A search among crystals of two elements for a crystal with a given minimum direct gap

Which of 12 crystals of two elements has a minimum direct gap of 2.20 eV, within 0.20 eV? We answer this by calculating one candidate at a time with MS0 in VASP 6.6.1.

For each candidate, the volume per atom is known from previous calculations, as listed here.

| candidate | structure | volume per atom (Å³) |
|---|---|---|
| WO3 | ReO3 type | 13.81 |
| Y2O3 | P-3m1 | 13.58 |
| BeO | P4_2/mnm | 7.09 |
| SiO2 | P2_1 | 15.35 |
| TiO2 | I4_1/amd | 11.55 |
| CdTe | P3_121 | 31.08 |
| Y2Se3 | P-3m1 | 27.11 |
| SnS2 | I-42d | 29.57 |
| SiO2 | rutile | 7.82 |
| SiGe | zinc blende | 21.22 |
| MoSi2 | P6_222 | 13.30 |
| AlSe | I4/mmm | 20.08 |

Among crystals of two elements, a larger volume per atom mostly goes with a smaller minimum direct gap, as earlier results show. We use this to choose which candidate to calculate.

The first candidate is TiO2. Its minimum direct gap comes out as 2.99 eV. That is too high, so a crystal with a larger volume per atom is next: Y2O3, with a volume per atom of 13.58 Å³. It gives 5.13 eV. Contrary to the rule of thumb, Y2O3 took us further from the target. The volume per atom evidently does not decide everything, and the search goes on. Since we are above the target, we move to a larger volume per atom. SiGe, at 21.22 Å³, gives 2.71 eV. The value exceeds the target. A candidate with a larger volume per atom is Y2Se3 (27.11 Å³), and its result is 2.18 eV. Hence this crystal is the one we set out to find, and the search ends.